The aim is to find the thickness of a film with (11-20) faces at which Mg3HgSe2S2 (P3m1) has an electron affinity of 4.05 eV, within 0.03 eV. Method: PBEsol in VASP 6.6.1. The available settings are 4.1, 6.2, 8.3 and 10.4 Å, and no others can be run.

Starting at 4.1 Å gives 3.51 eV. Starting at the extreme setting left a value that is too low. Every remaining setting lies on one side. The next run uses 6.2 Å and gives 3.83 eV. The last step moved toward the target but fell short. A run further on, at 10.4 Å, gives 4.14 eV. The results at 6.2 Å and 10.4 Å bracket the target. At 8.3 Å, between the two, the result is 4.05 eV. Close enough to the target. Search finished after four runs.

The table gives every run from this text in the order it was made.

| thickness (Å) | electron affinity (eV) |
|---|---|
| 4.1 | 3.51 |
| 6.2 | 3.83 |
| 10.4 | 4.14 |
| 8.3 | 4.05 |